Calculations with PBEsol in VASP determine at which pressure the maximum zone-centre phonon frequency without LO shift of ZrGeO4 (Cmmm) comes to 796.32 cm⁻¹ within 2.00 cm⁻¹. The available settings are limited to 0, 1.5, 3, 4.5 and 6 GPa.

The first run, at 0 GPa, gives 781.23 cm⁻¹. The result at the extreme setting lies below the target, which leaves settings on a single side. Of these, 3 GPa is the next to run, and it returns 797.63 cm⁻¹. This value is within the tolerance, which ends the search. An interpolation between the runs places exactly 796.32 cm⁻¹ at about 2.76 GPa.